For Al4C3 (R-3m), the strain along [0001] under uniaxial stress is to be found at which the mean nearest-neighbour distance comes to 1.9662 Å ± 0.0010 Å. Each setting is calculated with PBEsol in VASP. Within this protocol, a run can be made at each of 0, +1, +2 and +3 %, and at no setting outside this list.

The first run, at +2 %, gives 1.9814 Å. The value so far is too high. Since stretching a crystal usually moves its atoms apart, the next run moves to +1 %, which gives 1.9737 Å. A straight line through the last two runs reaches the target at about 0.0 %. The nearest available setting is 0 %, which gives 1.9659 Å. That is within the tolerance, and no further run is needed.

To close the protocol, the runs are listed below in the same order in which they were made.

```
strain (%)  mean nearest-neighbour distance (Å)
2                                        1.9814
1                                        1.9737
0                                        1.9659
```